## Target birefringence for AlP (wurtzite): search over the biaxial strain in the (0001) plane

At which biaxial strain in the (0001) plane does the birefringence of AlP (wurtzite) reach 0.066, within 0.001? We answer this with PBEsol calculations in VASP. Runs are possible only at -2.25, -1.5, -0.75 and 0 %.

First run: -0.75 %, giving 0.074. The value is too high, and the direction is not yet known. A run at 0 % gives 0.065. This lies within the tolerance. The search stops here, after two runs. The exact target of 0.066 lies at about -0.083 %, by interpolation between runs.